For LiFe3Co3Ge4 (R3m) we search for the share of Ge replaced by Si that gives a density of 6.9 g/cm³ within 0.1 g/cm³. Each run is a PET-OMat-S calculation in UPET. Only 0, 25, 50, 75 and 100 % are available as settings for a run.

The first run, at 100 %, gives 6.1 g/cm³.

With the first run at an end of the range and its value too low, there is just one side left to search. Next in line is 50 %, giving 6.9 g/cm³.

This is close enough to the target of 6.9 g/cm³, and the search stops after two runs.